Which pressure gives CdPbTeSe (R3m) the wanted density

For CdPbTeSe (R3m), the pressure is varied until the density reaches 8.83 g/cm³, within 0.05 g/cm³. Each value comes from PBEsol in VASP 6.6.1. Runs are only possible at the settings 0, 2, 4 and 8 GPa.

We start at 0 GPa and obtain 7.91 g/cm³. So far the result is too low. It is known that pressure raises the density, so 4 GPa is the next setting to try. It gives 8.42 g/cm³. A straight line through the two latest runs hits the target near 7.2 GPa, so the next run is at 8 GPa. It gives 8.84 g/cm³. This matches the target of 8.83 g/cm³ within tolerance. The search stops after three runs.